The aim is to find which of 12 crystals of space group I4/mcm has a density of 6.581 g/cm³ within 0.300 g/cm³. Calculations with LDA in SIESTA treat the candidates one after the other. For every candidate, the mean atomic mass is already known and appears in the table below.

```
candidate  mean atomic mass (u)
Al2Pt                     83.01
MgZrO3                    32.71
InTlTe2                  143.60
KInTe2                   102.28
ZnPbS2                    84.17
PdPb2                    173.61
W5Si3                    125.43
In2Ni                     96.11
ZnPbSe2                  107.63
MgHfO3                    50.16
MgTiO3                    24.03
SrTiO3                    36.70
```

Among crystals of space group I4/mcm, earlier results indicate that the mean atomic mass and the density mostly rise together, with a higher mean atomic mass pointing to a higher density. This guides the search.

1. We start with MgTiO3 and obtain a density of 3.956 g/cm³.
2. The result lies below the target, which points to MgHfO3 with its higher mean atomic mass of 50.16 u. It yields 7.056 g/cm³.
3. From a straight line through the two most recent results, the target corresponds to a mean atomic mass of about 46.16 u. The closest remaining crystal is SrTiO3 (36.70 u), with a result of 5.297 g/cm³.

The results to date and the search rule narrow the mean atomic mass of the wanted crystal to the range from 36.70 u to 50.16 u. No candidate that we have not yet tried falls within it, so the search stops after three runs. The closest value comes from MgHfO3, at 7.056 g/cm³.